To find a maximum zone-centre phonon frequency without LO shift of 208.5 cm⁻¹, within 20.0 cm⁻¹, among 11 crystals that contain tin, we evaluate the candidates one at a time with MACE-MPA-0 in MACE 0.3.16.

The following table reports the bulk modulus of each candidate as known from earlier calculations.

```
candidate   structure  bulk modulus (GPa)
AgSnTeSe          R3m               48.01
Au2PdSn3        P-3m1               79.29
CuAu3Sn4         C2/m               72.73
MnSnSbN          P3m1               47.42
Ba3Nb2SnO9     P4/mmm              130.17
AuPdSnBi         P3m1               75.88
In2Au2Sn        P-3m1               45.63
Ni6Sn2B         P-62m              145.21
Ba2SnPbO6       Fm-3m              119.98
Sc2SnPbO6      Pmn2_1              139.80
CdSnO3            R3c              147.10
```

Earlier results indicate that, within crystals that contain tin, the maximum zone-centre phonon frequency without LO shift is mostly higher where the bulk modulus is higher. This trend guides the selection.

We begin with AuPdSnBi and obtain 158.4 cm⁻¹.

That is too low, so the next candidate has a higher bulk modulus: Au2PdSn3, at 79.29 GPa. It gives 174.0 cm⁻¹.

The value lies below the target, and Ba2SnPbO6, with a higher bulk modulus of 119.98 GPa, comes next. The calculation yields 671.2 cm⁻¹.

After three runs, the search ends without a match. The results so far and the guiding rule place the wanted crystal at a bulk modulus between 79.29 GPa and 119.98 GPa, yet none of the untried candidates falls in that range. The closest result belongs to Au2PdSn3, at 174.0 cm⁻¹.